# Finding the biaxial strain in the (10-10) plane at which MoP (WC type) reaches a given volume per atom

The volume per atom of MoP (WC type) should reach 14.37 Å³, within 0.03 Å³. The biaxial strain in the (10-10) plane needed for this is found from PBE calculations in CP2K 2026.2. Calculations are available only at the following settings: -2, -1, 0, +1 and +2 %.

The search begins at 0 %, with a result of 14.55 Å³. Because stretching a crystal usually gives it more volume and the value so far is too high, -1 % is the setting to try next. It gives 14.38 Å³. The value falls inside the tolerance around the target, 14.37 Å³, and the search ends.